A target formation energy among crystals that contain calcium

Among 15 crystals that contain calcium, the task is to identify a crystal whose formation energy equals -0.780 eV/atom within 0.100 eV/atom. Each candidate in turn is calculated with PBEsol in VASP 6.6.1. Each candidate's mean atomic mass is known from the outset and is listed below.

```
candidate            mean atomic mass (u)
CaSO4 (Pmn2_1)                         23
SrCaCu4Si4 (Cmmm)                      49
CaHfS3 (Pnma)                          63
CaSi2 (I4_1/amd)                       32
Ca2MgSbN (P4/mmm)                      48
Ca2Mg2CdO5 (Immm)                      32
Ca2ZrTiO6 (Fm-3m)                      32
Sr4Ca4GeSn3 (Pm)                       78
SrCaBrN (P2/m)                         55
Ca2ZrTaO6 (P4/mmm)                     45
Ca3MgO4 (P4/mmm)                       26
CaTe3 (P4/mmm)                        106
CaHg5 (P6/mmm)                        174
CaZn5O6 (P3m1)                         39
CaSn2PbSe6 (P4/mmm)                    96
```

Among crystals that contain calcium, earlier results show that those with a higher mean atomic mass mostly also have a higher formation energy. This trend guided the choice of candidates.

1. The first calculation is made for CaZn5O6 and gives -1.676 eV/atom.
2. The value falls short of the target, and the search therefore moves to a higher mean atomic mass. For Sr4Ca4GeSn3, with a mean atomic mass of 78 u, the result is -0.692 eV/atom.

This crystal is therefore the one that was sought, found after two runs.